This section determines which share of Ga replaced by Al brings the density of GaAs (zinc blende) to 4.904 g/cm³ within 0.080 g/cm³, using r2SCAN in VASP 6.6.1. Calculations are available only at 0, 25, 50, 75 and 100 %.

The initial run is made at 50 % and gives 4.487 g/cm³. Since the result is too low and its dependence on the setting is not yet known, a second run follows at 25 %. It yields 4.885 g/cm³. The result is close enough to 4.904 g/cm³ to lie within the tolerance, so the search stops here.